**Locating a wanted mean nearest-neighbour distance among crystals that contain copper**

Among 12 crystals that contain copper, the aim is to find a crystal with a mean nearest-neighbour distance of 2.4153 Å, within 0.0200 Å. The calculations use PET-OMat-S in UPET and treat one candidate at a time. Each candidate's mean atomic mass is known beforehand and is shown in the following table.

| candidate | structure | mean atomic mass (u) |
|---|---|---|
| Zn5NiCu4 | P4/mmm | 63.98 |
| Co2CuAg3Sn2 | P-4m2 | 92.81 |
| GaCuAsCl | I2_12_12_1 | 60.91 |
| ZnCu2SiS4 | Pmn2_1 | 43.60 |
| ZnCu2SnTe3S | P1 | 90.76 |
| Cu6PtRh | P-6m2 | 84.91 |
| CdCuO2 | P4/mmm | 51.99 |
| CuPtSn2 | Pnnm | 124.01 |
| AlCuTeS | I2_12_12_1 | 62.55 |
| LiIn2CuSe4 | I-4 | 77.00 |
| CrCuS2 | R-3m | 44.92 |
| HfTiCuSb3 | Pmm2 | 109.20 |

The search is guided by earlier results for crystals that contain copper, in which those with a higher mean atomic mass mostly also have a larger mean nearest-neighbour distance. The first result is that of CdCuO2: 2.2698 Å. The result lies below the target. The next candidate therefore has a higher mean atomic mass: Zn5NiCu4, at 63.98 u, which gives 2.5730 Å. The last two results, joined by a straight line, point to a mean atomic mass of about 57.74 u. Running GaCuAsCl (60.91 u), the nearest remaining, gives 2.4068 Å. This matches the target of 2.4153 Å, so the search stops with this crystal.